**Targeting a given maximum zone-centre phonon frequency without LO shift within crystals that contain lutetium**

To find a crystal with a maximum zone-centre phonon frequency without LO shift of 615.2 cm⁻¹ within 20.0 cm⁻¹ among 14 crystals that contain lutetium, candidates are calculated one after another with MACE-MPA-0 in MACE.

Each candidate comes with a known mean atomic mass, listed here.

```
candidate	mean atomic mass (u)
Lu2BiAs (P4/nmm)	158.5
Lu3GaN4 (Pm-3m)	81.3
LuNbO4 (P-4m2)	55.3
LuTa2AlO8 (P2)	57.7
LuNbPb2O6 (Fm-3m)	77.8
LuAlBi2O6 (P4/mmm)	71.6
LuScAl2O6 (P3m1)	37.0
Lu2In3Co (P6_3/mmc)	125.6
LaLuAl2O6 (P-3m1)	46.4
LaLuIn2O6 (R32)	64.0
LaLu2ScO6 (P3m1)	63.0
Lu2CuS4 (I4/mmm)	77.4
Lu4TiSe4O4 (C2/m)	86.7
LuSc2N3 (Immm)	51.2
```

Within crystals that contain lutetium, those with a higher mean atomic mass have mostly shown a lower maximum zone-centre phonon frequency without LO shift in earlier results, and the selection follows this rule.

Lu2In3Co comes first and gives 224.2 cm⁻¹. With the result below the target, the search moves to a lower mean atomic mass and takes LaLuIn2O6 (64.0 u), which gives 611.1 cm⁻¹. This crystal is the one sought, which ends the search after two runs.